Among 10 crystals of space group Pm-3, we look for one whose formation energy lies within 0.01 eV/atom of −0.24 eV/atom. The calculations use Quantum ESPRESSO at the PBE level, one candidate at a time.

Each candidate's mean atomic mass has already been determined and is shown in the following table.

| candidate | mean atomic mass (u) |
|---|---|
| AlMo6Ge | 84.41 |
| Nb6AuIr | 118.33 |
| GaMo6P | 84.55 |
| V6AuSi | 66.34 |
| Nb6GaSn | 93.23 |
| GaMo6Bi | 106.80 |
| Ta6AuSb | 175.55 |
| GaMo6As | 90.04 |
| GaMo6Sb | 95.90 |
| AlMo6Si | 78.85 |

Earlier results for crystals of space group Pm-3 show that those with a higher mean atomic mass mostly have a higher formation energy, and this guides the choice of the next candidate. For the first candidate, GaMo6As, the result is −0.11 eV/atom. The result lies above the target. We therefore move to a lower mean atomic mass and try V6AuSi (66.34 u), which gives −0.25 eV/atom. This is the crystal the search was looking for, so it ends here.